The aim of this search is the pressure that brings the density of CsNaS (P4/nmm) to 3.630 g/cm³ within 0.010 g/cm³. All runs use PBEsol in VASP. I can only run calculations at the following settings: 0, 0.5, 1 and 1.5 GPa.

I started at 1.5 GPa, which gives 3.756 g/cm³.

The value so far was too high. Since pressure raises the density, I moved to 1 GPa, on the side this points to, and obtained 3.692 g/cm³.

On a linear estimate through the last two runs, the target lies at about 0.52 GPa. I used 0.5 GPa, the nearest available, and obtained 3.624 g/cm³.

This meets the target within the tolerance, so I concluded the search after three runs.